**Finding the thickness of a film with (11-20) faces that gives MgZn3Se2S2 (P3m1) the wanted band gap**

The goal is a band gap of 2.860 eV for MgZn3Se2S2 (P3m1), within 0.030 eV. We change the thickness of a film with (11-20) faces and calculate the band gap with PBE, using GPAW 26.7.0. Pick the setting from this list: 4, 6, 8 and 10 Å. Other values cannot be run.

The first run is at 10 Å. It gives 2.175 eV. The result of the first run, at an end setting, is too low. This leaves settings on one side only. So 6 Å is the next choice. It gives 2.405 eV. The result moved toward the target but did not reach it. So we go on to 4 Å and get 2.857 eV. That meets the target of 2.860 eV. No more runs are needed.